The task in this exercise is to find the biaxial strain in the (11-20) plane that brings the volume per atom of Si3Ge (P-6m2) to 21.24 Å³, to within 0.04 Å³, using PBEsol as implemented in GPAW. Calculations are available only at the following settings: -0.75, 0, +0.75 and +1.5 %.

We begin at 0 % and obtain 20.74 Å³. Physics tells us that stretching a crystal usually gives it more volume. With the current value too low, the search moves to +0.75 %, which gives 20.98 Å³. Next, a straight line through the two latest points suggests about +1.56 %. The nearest available choice, +1.5 %, yields 21.23 Å³. We have reached the target of 21.24 Å³ within the tolerance, so we stop.